**Finding the biaxial strain in the (0001) plane that gives Zn3Cd2S5 (R3m) a chosen volume per atom**

At which biaxial strain in the (0001) plane does the volume per atom of Zn3Cd2S5 (R3m) reach 23.0 Å³, to within 0.1 Å³? We answer this with PBE calculations in CP2K. Only the settings 0, +1.2, +2.4 and +3.6 % are available for runs.

The first run, at 0 %, gives 22.6 Å³.

The value so far is too low. Since stretching a crystal usually gives it more volume, the next run uses +1.2 %, which gives 23.0 Å³.

This meets the target of 23.0 Å³ within the tolerance, so no further runs are needed. In total the search took two runs.